Looking for the pressure that gives CaMg2Sb2 (P-3m1) the wanted mean nearest-neighbour distance

We want the mean nearest-neighbour distance of CaMg2Sb2 (P-3m1) at 2.85 Å, within 0.01 Å, and need the pressure that gets us there. Method: PBEsol, program: VASP. The available settings are limited to 0, 2, 4, 6 and 8 GPa, and the answer must be sought among these.

We started at 0 GPa and got 2.92 Å.

The value so far is too high. Since pressure usually brings the atoms closer together, the next run uses 4 GPa, which gives 2.85 Å. This falls within the tolerance of the target, and the search ends after two runs.